Among 10 crystals of space group P6_3/mmc that contain oxygen, which one comes to a band gap of 3.99 eV, within 0.10 eV? To find out, HSE06 calculations are run in VASP 6.6.1, one crystal at a time. The crystal structures were relaxed beforehand with PBE, a different method from the one used for these values.

We already have the mean atomic mass for all candidates, as listed here.

| candidate | mean atomic mass (u) |
|---|---|
| GaCuO2 | 41.32 |
| YScO3 | 36.37 |
| MnPbO3 | 62.03 |
| LaScO3 | 46.37 |
| AlInO3 | 37.96 |
| YCuO2 | 46.11 |
| AlCuO2 | 30.63 |
| GaInO3 | 46.51 |
| AlAuO2 | 63.99 |
| ScBiO3 | 60.39 |

Among crystals of space group P6_3/mmc that contain oxygen, a higher mean atomic mass has mostly gone with a smaller band gap in earlier results. The search uses this to pick candidates.

We start with YScO3. Its band gap comes out as 4.92 eV.

Above the target. Next is YCuO2, with a mean atomic mass of 46.11 u, which is higher. The calculation gives 4.06 eV.

So this crystal meets the target 3.99 eV, and no further candidates need to be checked.